A search was made among 8 crystals of space group Fd-3m for a minimum direct gap of 3.324 eV, within 0.100 eV, with each candidate calculated in turn using LDA in FLEUR. The atomic positions and cell shapes were taken from an earlier relaxation with r2SCAN. The table below gives the known mean atomic mass of each candidate.

| candidate | mean atomic mass (u) |
|---|---|
| Sn3N4 | 59 |
| SnO2 | 50 |
| HfS2 | 81 |
| La2Ti2O7 | 44 |
| Sc2Ti2O7 | 27 |
| SnS2 | 61 |
| Lu2Si2O7 | 47 |
| Si3N4 | 20 |

Earlier work on crystals of space group Fd-3m had shown a general tendency for a higher mean atomic mass to accompany a smaller minimum direct gap, and the search followed this tendency.

The search began with La2Ti2O7, which gave a minimum direct gap of 2.816 eV. To raise the result, a candidate with a lower mean atomic mass was selected, namely Sc2Ti2O7 (27 u). It gave 2.294 eV. Against the expected tendency, Sc2Ti2O7 gave a value further from the target, so the mean atomic mass could not account for everything. As the value fell short of the target, the next candidate was Si3N4, whose mean atomic mass was lower at 20 u. The result was 3.321 eV. This crystal satisfied the requirement of 3.324 eV, and the search closed after three runs.